To find which of 12 films with (110) faces that contain tellurium has a surface energy of 0.13 J/m² within 0.02 J/m², I calculated the candidates one by one with PET-OMat-S in UPET. Each candidate's mean nearest-neighbour distance was already available from earlier calculations. I list them here.

| candidate | crystal structure | film | mean nearest-neighbour distance (Å) |
|---|---|---|---|
| HfGeTe4(110) | Cmc2_1 | 11.5 Å | 2.7499 |
| HgTe(110) | zinc blende | 9.4 Å | 2.8093 |
| TiRuTe(110) | half-Heusler | 8.6 Å | 2.5213 |
| Pb5TeSe4(110) | C2/m | 8.2 Å | 2.8809 |
| AlCuTe2(110) | I-42d | 8.6 Å | 2.5683 |
| FeTe2(110) | Pnnm | 11.9 Å | 2.5358 |
| Pb5TeS4(110) | I4/m | 6.7 Å | 2.7626 |
| PbTe(110) | rock salt | 18.6 Å | 3.1177 |
| HfWTe8(110) | P422 | 18.7 Å | 2.8496 |
| Eu2TeS(110) | P4/mmm | 6.2 Å | 2.9701 |
| CsKTe3(110) | Cmc2_1 | 20.8 Å | 3.1764 |
| ZrGeTe4(110) | Cmc2_1 | 7.7 Å | 2.7361 |

To choose among the candidates, I relied on earlier results for films with (110) faces that contain tellurium: in these, the surface energy is mostly lower where the mean nearest-neighbour distance is larger.

The first candidate is ZrGeTe4(110), whose surface energy comes out as 0.49 J/m². Because this is too high, I picked Eu2TeS(110) next, with a larger mean nearest-neighbour distance (2.9701 Å). The calculation yields 0.26 J/m². Drawing a straight line through the two most recent results gives a mean nearest-neighbour distance of roughly 3.1024 Å. I therefore calculated PbTe(110) (3.1177 Å), the nearest candidate left, and obtained 0.22 J/m². To bring the result down, I turned to CsKTe3(110), which has a larger mean nearest-neighbour distance of 3.1764 Å. Its result is 0.12 J/m². With this result, the crystal meets the target value 0.13 J/m², and no further candidates were needed.